We have been determining, by calculation with PBE in GPAW 26.7.0, which biaxial strain in the (001) plane gives ZrO2 (P2_1/c) a mean nearest-neighbour distance of 2.1118 Å to within 0.0020 Å. The set of settings we were able to run comprises 0, +0.75, +1.5 and +2.25 % and nothing else.

At 0 %, the first calculation returned 2.0885 Å.

The value obtained so far was too low, and since stretching a crystal usually moves its atoms apart, the search moved to +1.5 %, which gave 2.1122 Å.

The result matches the target of 2.1118 Å within the tolerance, and with two runs made the search was finished.

Exactly 2.1118 Å would, on interpolating between the runs, be reached at about +1.475 %.